Finding the biaxial strain in the (001) plane that gives ZrHClO (Pmm2) the volume per atom we want

Which biaxial strain in the (001) plane gives ZrHClO (Pmm2) a volume per atom of 14.16 Å³, to within 0.03 Å³? We find out by calculating with PBE in VASP. The settings we can actually compute are -1.6, -0.8, 0, +0.8 and +1.6 %, and that is the full list.

Running first at 0 %, we get 14.32 Å³. Right now we are too high. Here the physics helps: stretching a crystal usually gives it more volume. That points us to -1.6 %, which gives 14.01 Å³. If we draw a straight line through the last two points, it reaches the target near -0.83 %. We run the closest available setting, -0.8 %, and get 14.16 Å³. That is within the tolerance, so we stop here after three runs.